The task is to find the biaxial strain in its plane at which Nb2CO2 (single layer) has a film height of 4.784 Å, to within 0.010 Å, using calculations with MACE-MPA-0 in MACE 0.3.16. For this task, the runs have been set up at -2, -1, 0, +1 and +2 % and at no other settings.

We begin with a run at 0 %, which gives 4.660 Å. The result falls short of the target. To find out which way to move, we need a second run, at -2 %, and this one gives 4.782 Å. This meets the target of 4.784 Å within the tolerance, and the search is complete.